Target lattice parameter c for Li4NbO4 (I4/m): search over pressure

At which pressure does the lattice parameter c of Li4NbO4 (I4/m) reach 3.21 Å, within 0.01 Å? Calculations with PBEsol in Quantum ESPRESSO 7.5 answer this. Only the settings 0, 4, 8, 12 and 16 GPa are available for runs.

The search starts at 12 GPa with a result of 3.14 Å. The current value is too low. Since pressure usually shortens the lattice parameters, the next run uses 8 GPa, which gives 3.17 Å. From a straight line through the last two results, the target lies near 2.7 GPa. At 4 GPa, the closest available setting, the result is 3.21 Å. The tolerance is met, which completes the search after three runs.